Finding the strain along [010] under uniaxial stress at which ZrTiSn2O6 (Pmm2) reaches a target transverse strain

For ZrTiSn2O6 (Pmm2), a transverse strain of -0.6 % is wanted, within 0.1 %. The strain along [010] under uniaxial stress that gives it is found from PBEsol calculations in VASP 6.6.1. Calculations can be carried out at -3, -1.5, +1.5 and +3 %, and at no other settings.

First, -3 % is tried. It gives 1.6 %. -1.5 % is chosen next. The reason is that the current value is too high and a crystal that is stretched in one direction usually shrinks across it. The run at -1.5 % gives 0.7 %. The target is placed at about +0.7 % by a straight line through the last two runs. The run at +1.5 %, the nearest setting, gives -0.6 %. This lies within the tolerance of the target. The search is finished after three runs.